Which of 8 crystals that contain aluminium has a volume per atom of 22.705 Å³, within 0.700 Å³? We calculate the volume per atom of one candidate at a time with PBE in GPAW. For each candidate, the table lists the mean atomic mass, which is known beforehand.

\begin{tabular}{lrr}
\hline
candidate & structure & mean atomic mass (u) \\
\hline
Al2GaInSb4 & I-42m & 90.7 \\
Y2AlInN4 & P-4m2 & 47.0 \\
ScAl2InN4 & Aem2 & 33.7 \\
AlGaS3 & R-3 & 38.6 \\
Ta2Nb2Al10CuAg & I4/mmm & 61.8 \\
ScAlSb2 & P3m1 & 78.9 \\
Nb6AlSb & Pm-3 & 88.3 \\
YAl2InN4 & P3m1 & 39.2 \\
\hline
\end{tabular}

In earlier results for crystals that contain aluminium, candidates whose mean atomic mass is higher mostly have a volume per atom that is larger. This guides which one the search tries.

1. We begin with Y2AlInN4, which gives 15.158 Å³.
2. Too low. We turn to Ta2Nb2Al10CuAg, whose mean atomic mass is higher at 61.8 u, and obtain 16.262 Å³.
3. That is too low, so we pick a crystal with a higher mean atomic mass: ScAlSb2, with 78.9 u. It gives 33.167 Å³.

Here the trail runs out. To reach 22.705 Å³, the crystal should have a mean atomic mass between 61.8 u and 78.9 u, judging by the results so far and the rule that steers the search. None of the remaining candidates lies in that range. The nearest result comes from Ta2Nb2Al10CuAg, which reaches 16.262 Å³.